For Nb2B2SO7 (Cm), the band gap is to be brought to 0.93 eV, within 0.01 eV, by choice of biaxial strain in the (010) plane. Each run is a calculation with PBE in CP2K. Runs can be carried out at -3, -2, -1 and 0 % and at no other setting.

The search begins at 0 %, where the value is 0.90 eV.

The first run lies at a limit of the range, and its result is too low. Only one direction is left. The run at −1 % gives 0.93 eV. The deviation from the target 0.93 eV is within the tolerance. The search ends here.